The aim is to locate the biaxial strain in the (001) plane for which CaS (rock salt) has a band gap of 4.638 eV, accurate to 0.010 eV, and GPAW 26.7.0 calculations at the GLLB-SC level serve this purpose. Structural relaxation preceded the calculations and was performed with PBEsol. It should be kept in mind that the available settings are limited to -1.5, -0.75, 0, +0.75 and +1.5 %.

Starting at 0 %, one obtains 4.547 eV. This value is too low, and since a single run cannot show which direction to take, a second run is made at +0.75 %, giving 4.594 eV. The last two results, joined by a straight line, point to a setting of about +1.45 %. The nearest one, +1.5 %, gives 4.642 eV. As this result falls within the tolerance around the target of 4.638 eV, the search stopped at this point.